Matching a desired effective electron mass within a set of crystals that contain zinc

This section shows how to search a set of 15 crystals that contain zinc for an effective electron mass of 0.08 mₑ, within 0.01 mₑ. The effective electron mass of each candidate is calculated in turn with SCAN in GPAW 26.7.0. The table below lists the minimum direct gap of each candidate, as known from earlier calculations.

| candidate | minimum direct gap (eV) |
|---|---|
| Zn4SeS3 (P-43m) | 2.378 |
| KZnAs (P-6m2) | 0.722 |
| Zn2TeS (P3m1) | 0.693 |
| Zn2TeSe (P3m1) | 0.949 |
| KZnP (P-6m2) | 1.327 |
| ZnS (wurtzite) | 2.776 |
| Ca3ZnO4 (Pm-3m) | 1.719 |
| ZnCd3Te4 (P-43m) | 1.118 |
| Zn2Cd2SeS3 (P3m1) | 1.580 |
| KZnSb (P-6m2) | 0.674 |
| Zn2Be2SeS3 (P3m1) | 2.793 |
| CaZn2P2 (P-3m1) | 1.393 |
| Zn3TeSe2 (I-4m2) | 1.510 |
| ZnCd3S4 (P-43m) | 1.673 |
| ZnBeS2 (P-4m2) | 3.622 |

It helps to know a trend seen in earlier results for crystals that contain zinc: a larger minimum direct gap usually comes with a larger effective electron mass. We rely on this trend when picking candidates.

For the first run we choose KZnP, and obtain 0.53 mₑ. Since the value is too high, the next candidate should have a smaller minimum direct gap. We take KZnSb (0.674 eV) and find 0.05 mₑ. Assuming a straight line through the two most recent points, the target should correspond to a minimum direct gap of about 0.715 eV. We therefore calculate KZnAs, whose minimum direct gap of 0.722 eV is closest, and obtain 0.07 mₑ. This is the crystal we were looking for, and the search ends here after three runs.